Screening crystals of space group C2 by band gap

This search looked for a band gap of 3.7 eV, within 0.1 eV, among 10 crystals of space group C2. The band gap was computed candidate by candidate with PBE in VASP 6.6.1. Values of mean nearest-neighbour distance for all candidates were available from earlier calculations and are tabulated below.

```
candidate   mean nearest-neighbour distance (Å)
Si2SeS3                                  2.1794
In4SeS5                                  2.5991
Pb6Te3Se2S                               3.0421
Ta3Nb3PN5                                2.2220
HfCoNiSi2                                2.3713
ScTaAl2Si2                               2.6946
B3BiO6                                   1.4581
Cs2BiPO4                                 2.1574
Li6TaNbO16                               1.6971
CoCu2SnS4                                2.3020
```

Earlier data on crystals of space group C2 linked a larger mean nearest-neighbour distance with a smaller band gap in most cases. This relation, limited to crystals of space group C2, directed the search. The first calculation, for Ta3Nb3PN5, returned 0.0 eV. The result lay below the target. The next candidate, B3BiO6, had a smaller mean nearest-neighbour distance (1.4581 Å) and gave 3.9 eV. Above target, so the search moved to a larger mean nearest-neighbour distance: Li6TaNbO16 (1.6971 Å) gave 2.3 eV. Across three runs, the closest result was 3.9 eV, obtained for B3BiO6. The search rule and these results indicated that the wanted crystal should have a mean nearest-neighbour distance between 1.4581 Å and 1.6971 Å. None of the untried candidates fell between these values, so the search ended without a match.